The problem is to find the strain along [001] under uniaxial stress at which the density of MnFeB8 (P2/m) reaches 4.605 g/cm³, within 0.004 g/cm³. Calculations with PET-OMat-S in UPET are used to answer it. Calculations are available only at the following settings: -3, -2, -1 and 0 %.

A first calculation at -1 % gives a value of 4.576 g/cm³. Because stretching a crystal usually lowers its density, a result that is too low tells us on which side of the current setting to look. The next run uses -2 % and yields 4.604 g/cm³. This lies within the tolerance of the target, and the search ends here after two runs.